The aim is to find the pressure at which LiH (rock salt) attains a transverse speed of sound of 7.9 km/s, to within 0.1 km/s. Calculations with PBEsol in Quantum ESPRESSO 7.5 provide the answer. Only the settings 0, 5, 10 and 20 GPa enter the calculations, so the answer must come from among them.

Starting at 0 GPa, we find 7.3 km/s.

Because the opening run already sits at the end of the range and falls short of the target, the search can only continue in one direction. The next run uses 10 GPa and yields 8.0 km/s.

This is within the tolerance of the target value, so the search ends.